**Data for WTeSe (P-3m1): band gap against number of layers**

For WTeSe (P-3m1), the number of layers is to be found at which the band gap equals 0.724 eV to within 0.050 eV. The question is answered by calculations with LDA, using SIESTA. Prior to these calculations, all structures were relaxed with PBE+D3(BJ). No settings other than 1, 2, 3 and 4 layers were considered in the calculations.

At 1 layer, the first run yields 1.492 eV. The extreme setting used first gave too high a value. Consequently, only the settings on one side were left to be tried, and the run with 2 layers followed, yielding 0.754 eV. The target 0.724 eV is thereby reached within the tolerance, and no further runs were made.